This search looks for the biaxial strain in the (10-10) plane that gives NbN (WC type) a density of 7.73 g/cm³, allowing 0.03 g/cm³. All runs are done in UPET with PET-OMat-S. The settings at which a run can be performed are -2.4, -1.2, 0, +1.2 and +2.4 %, and no intermediate values are available.

Run 1 is made at +1.2 %. Result: 7.85 g/cm³.

+2.4 % is chosen next because the value so far is too high and stretching a crystal usually lowers its density. It gives 7.72 g/cm³.

With this result inside the tolerance of the target, the search is complete.

By interpolation, the value would equal 7.73 g/cm³ exactly at about +2.31 %.